To find which of 10 films that contain indium reaches a band gap of 0.31 eV within 0.05 eV, we ran PBE calculations in the unnamed plane-wave code, one candidate at a time.

From earlier calculations we had the following values of mean nearest-neighbour distance for the candidates.

| candidate | crystal structure | film | mean nearest-neighbour distance (Å) |
|---|---|---|---|
| In3Sn(111) | – | 9 Å, Sn at the surface | 3.1305 |
| InCu2Sb(11-20) | P-6m2 | 10.5 Å | 2.6054 |
| Ga2InTe3(001) | – | 9 Å, Ga at the surface | 2.9141 |
| Sc3In2N5(001) | – | 11 Å, In at the surface | 2.2482 |
| ScInCdO4(11-20) | R3m | 8.7 Å | 2.0964 |
| AlIn6(100) | C2/m | 11.7 Å | 3.1326 |
| Ca2InN(001) | Cmcm | 12.5 Å | 2.5219 |
| Sc2InN3(010) | Immm | 9.2 Å | 2.2310 |
| Al2Ga2InSb5(11-20) | R3m | 6.7 Å | 2.7029 |
| AlInBiAs(11-20) | R3m | 11.2 Å | 2.5933 |

The choice followed earlier results for films that contain indium, in which a larger mean nearest-neighbour distance was mostly accompanied by a smaller band gap. First calculated was ScInCdO4(11-20), with a band gap of 1.46 eV. This was too high, so a crystal with a larger mean nearest-neighbour distance came next: Ga2InTe3(001), whose mean nearest-neighbour distance is 2.9141 Å. It gave 0.00 eV. Following a straight line through the last two points, we aimed for a mean nearest-neighbour distance of about 2.7405 Å. The nearest remaining crystal, Al2Ga2InSb5(11-20) at 2.7029 Å, gave 0.17 eV. The last two results, on a straight line, pointed to a mean nearest-neighbour distance of about 2.5290 Å. Among those left, Ca2InN(001) (2.5219 Å) was nearest. Its result was 0.00 eV. Ca2InN(001) did not follow the rule of thumb: its result lay further from the target. The mean nearest-neighbour distance was not all that mattered, so we kept going. Since the result was too low, we chose Sc3In2N5(001), with a smaller mean nearest-neighbour distance (2.2482 Å). Its result was 0.28 eV. So this was the crystal in question, found after five runs.